**Which of the crystals that contain hafnium has the wanted Debye temperature?**

The task is to find, among 13 crystals that contain hafnium, a crystal whose Debye temperature is 445.95 K, to within 10.00 K. Each candidate is calculated in turn with PBE in VASP. The table below gives the known mean atomic mass of each candidate.

| candidate | mean atomic mass (u) |
|---|---|
| Hf5SiN8 (F-43m) | 74 |
| HfTeO4 (Cmmm) | 62 |
| ScHfRu2 (P4/mmm) | 106 |
| HfTi2N3 (I4/mmm) | 53 |
| ZrHfTiSiO8 (I-4m2) | 39 |
| Hf3PtS8 (R-3m) | 82 |
| Mg4HfN4 (P-43m) | 37 |
| Sr2HfTiO6 (Fm-3m) | 50 |
| HfTiSiGeO8 (I-4m2) | 38 |
| HfSiO4 (I4_1/amd) | 45 |
| HfAl2 (cubic Laves) | 77 |
| Li2HfN2 (P-3m1) | 44 |
| HfMoN2 (P-3m1) | 76 |

The choice is guided by earlier results for crystals that contain hafnium. In these, a higher mean atomic mass mostly comes with a lower Debye temperature. The first candidate is HfTiSiGeO8, with a Debye temperature of 599.74 K. This is above the target. A higher mean atomic mass should help. HfTeO4 has a mean atomic mass of 62 u, and its result is 436.06 K. Since the result lies within the tolerance of the target, this is the crystal we were searching for.